This part of the data set asks which of 13 crystals of four elements has a shear modulus of 95.34 GPa, within 4.00 GPa. The shear modulus is calculated for one candidate at a time with SevenNet-0+D3(BJ) in SevenNet.

Previous calculations provide the mean nearest-neighbour distance of each candidate. They are summarised in the table below.

```
candidate   structure  mean nearest-neighbour distance (Å)
Li3PSe2S2        Fmm2                                 2.23
KLiTa2O6         Pmm2                                 2.03
CaMgCd2Cl8       P2/m                                 2.61
AlInCu2O4       P-3m1                                 1.91
ScTaSi2O8       I-4m2                                 1.71
Ca4SbAsO         I4mm                                 2.59
HfSnSe2S2        P2/m                                 2.59
AlIn2AsN2          Cm                                 2.09
GaInCu2O4        Pmma                                 1.91
InSbTeSe2         R3m                                 2.82
SrTaNO2          P4mm                                 2.12
Ba2TaAsO6       Fm-3m                                 2.21
AlGa3In2P6       P3m1                                 2.39
```

Within crystals of four elements, previous results show an opposite trend between the two properties: as the mean nearest-neighbour distance increases, the shear modulus mostly decreases. The next candidate is chosen with this in mind. First, HfSnSe2S2 is calculated. Its shear modulus is 16.82 GPa. To bring the result up, the search picks a crystal with a smaller mean nearest-neighbour distance: ScTaSi2O8 (1.71 Å). It gives 97.50 GPa. This crystal meets the target of 95.34 GPa, which ends the search.